Calculations with PBE in SIESTA are used to find the pressure at which the mean nearest-neighbour distance of Sc2InN3 (Immm) comes to 2.240 Å, within 0.001 Å. Only the settings 0, 2, 4 and 6 GPa are available for the runs.

A first run was made at 0 GPa, giving 2.247 Å. Because pressure usually brings the atoms closer together, a value that is too high indicates on which side the next setting should lie. The run is therefore made with 2 GPa. It gives 2.240 Å. The result lies within the tolerance of the target, and no further runs are made. In total, two runs were required.